The task: find the biaxial strain in the (111) plane at which NiSi2 (fluorite) has a maximum zone-centre phonon frequency without LO shift of 273.12 cm⁻¹, within 0.30 cm⁻¹. We calculate with SevenNet-l3i5 in SevenNet 0.13.0. We treat the settings as a discrete list: -2, -1, 0, +1 and +2 %. A run at any value outside this list is not possible.

Our first setting is 0 %. It gives 274.35 cm⁻¹. The value lies above the target. A single run gives no direction, so we add a second run at +2 %, which gives 272.47 cm⁻¹. We fit a straight line to the last two runs and read off about +1.3 %. The run at +1 %, nearest to that, gives 273.19 cm⁻¹. This is within the tolerance, so the search stops here.